### Tuning the volume per atom of WMo (Ama2) by biaxial strain in the (010) plane

We look for the biaxial strain in the (010) plane that brings the volume per atom of WMo (Ama2) to 15.982 Å³, to within 0.030 Å³, with PBEsol calculations run in VASP 6.6.1. The available settings are 0, +1.2, +2.4 and +3.6 %, and no others.

The run at 0 % comes first and returns 15.798 Å³. So far the result is too low, and stretching a crystal usually gives it more volume. The search therefore moves to +1.2 % and obtains 15.997 Å³. The result is close enough to 15.982 Å³, and the search ends here. For exactly 15.982 Å³, interpolation between the runs suggests about +1.11 %.